Among 10 crystals of space group R-3m, I want the one whose Debye temperature comes to 214.3 K within 20.0 K. The Debye temperature is calculated with PET-MAD-S 1.6 in UPET, candidate by candidate. I already have the mean atomic mass for each of them:

| candidate | mean atomic mass (u) |
|---|---|
| Y2In5N7 | 60.71 |
| ScGaSb2 | 89.55 |
| CsLuF4 | 63.98 |
| Sc3GaN4 | 32.58 |
| Sc3InN4 | 38.21 |
| Sc3AlN4 | 27.23 |
| AlGa4N5 | 37.59 |
| LiSbTe2 | 95.97 |
| NaLiCo2O4 | 26.47 |
| Al2CS | 24.51 |

I go by a trend from earlier results for crystals of space group R-3m: the ones with a higher mean atomic mass mostly have a lower Debye temperature.

First candidate: NaLiCo2O4. Its Debye temperature comes out as 685.6 K.

Too high. I switch to a higher mean atomic mass, choosing CsLuF4 at 63.98 u: 268.1 K.

Above target, so I go to ScGaSb2, with a higher mean atomic mass of 89.55 u, and get 234.8 K.

The result is too high. Next is LiSbTe2, with a mean atomic mass of 95.97 u, which is higher. It gives 203.9 K.

This is the crystal I was looking for, and the search ends after four runs.